**Following the density of ZrPI (P3m1) as the share of Zr replaced by Hf changes, up to the target value**

For ZrPI (P3m1), where does the density hit 5.28 g/cm³, to within 0.09 g/cm³, as we vary the share of Zr replaced by Hf? We find out with PBE+D3(BJ) in VASP. What we have to work with is a fixed set of settings, namely 0, 25, 50, 75 and 100 %.

First we try 100 %. That gives 7.14 g/cm³. The first run lay at the limit of the available settings, and its value is too high. Of the settings left, 75 % is taken next. The result is 6.66 g/cm³. The linear estimate from the last two runs is about 3 %. We take 0 %, as close as we can get, which gives 5.24 g/cm³. That is close enough, and with three runs made the search is finished.